**Setting the lattice parameter c of MgMoN2 (P6_3/mmc) by pressure**

At which pressure does the lattice parameter c of MgMoN2 (P6_3/mmc) reach 10.38 Å, within 0.01 Å? PET-OMat-S calculations in UPET answer this. The accessible settings are limited to 0, 4, 8, 12 and 16 GPa.

The first run, at 0 GPa, gives 10.60 Å.
It is known that pressure usually shortens the lattice parameters. The value so far is too high, so the search continues with 4 GPa, which yields 10.53 Å.
A straight line through the two latest results meets the target near 12.6 GPa, so the next run uses 12 GPa and gives 10.42 Å.
A straight line through the last two runs reaches the target at about 14.9 GPa. The nearest available setting, 16 GPa, gives 10.37 Å.
That result meets the target of 10.38 Å within the tolerance. The search stops after four runs.